Problem: find a crystal among 11 crystals that contain cobalt with a net spin moment per atom of 0.27 μB, within 0.04 μB. Method: calculate the net spin moment per atom with r2SCAN in the unnamed plane-wave code, candidate by candidate. The structures used here come from an earlier relaxation with PBEsol.

The table below lists the density of states near the Fermi level of every candidate, taken from earlier calculations.

```
candidate      structure  DOS within 0.2 eV of the Fermi level (states/eV per atom)
Mn2CoRuGe2         P-6m2                                                        0.6
Li2Co3Ni3C2        P-4m2                                                        0.7
Fe4CoPt5          P4/mmm                                                        0.6
VAlCo2           Heusler                                                        0.3
CoHgPb2O4         P4/mmm                                                        0.4
CoCu2Ag             P3m1                                                        0.5
TaCo2        cubic Laves                                                        0.8
SrCoTeO             Cmcm                                                        0.4
CoRu2Sn          Heusler                                                        0.8
Al2Co6C           P4/mmm                                                        0.6
In2CoNi           P4/mmm                                                        0.4
```

For crystals that contain cobalt, earlier results show that density of states near the Fermi level and net spin moment per atom mostly rise together: a higher density of states near the Fermi level usually means a larger net spin moment per atom. The choice follows from this. For the first candidate, CoCu2Ag, the calculation gives 0.48 μB. Since the value is too high, we choose CoHgPb2O4, whose density of states near the Fermi level is lower, at 0.4 states/eV per atom. Its result is 0.25 μB. This crystal meets the target of 0.27 μB within the tolerance, so it is the one we wanted.